## Adjustment of strain along [0001] under uniaxial stress to reach a set uniaxial stress for Hf3N2 (R-3m)

This search determined the strain along [0001] under uniaxial stress at which the uniaxial stress of Hf3N2 (R-3m) equalled 3.5 GPa within 0.7 GPa, using PBE in Quantum ESPRESSO 7.5. The available settings were limited to -2, -1, +1 and +2 %, and no runs were made at other values.

The run at −2 % came first and gave −6.7 GPa. The value so far was too low. Since more stretching needs more tensile stress, the next run used −1 %, which gave −3.3 GPa. The straight line through the two most recent results crossed the target near +1.0 %. At +1 %, the nearest available setting, the result was 3.3 GPa. With this value inside the tolerance, the search was complete after three runs.